## Finding the pressure that gives In2TeSe (P4/mmm) the wanted volume per atom

The question was at which pressure the volume per atom of In2TeSe (P4/mmm) comes to 24.117 Å³, within 0.100 Å³. I answered it by calculations with LDA in CP2K. Runs are possible only at the following settings: 0, 1.5, 3 and 6 GPa.

The first run, at 3 GPa, gave 23.520 Å³. With the result too low, I relied on the fact that pressure lowers the volume per atom. That points towards 0 GPa, which gave 24.794 Å³. The last two runs, joined by a straight line, suggest about 1.6 GPa. At 1.5 GPa, the nearest setting available, the result was 24.109 Å³. As this is within the tolerance, no further runs were needed. The search took three runs in total.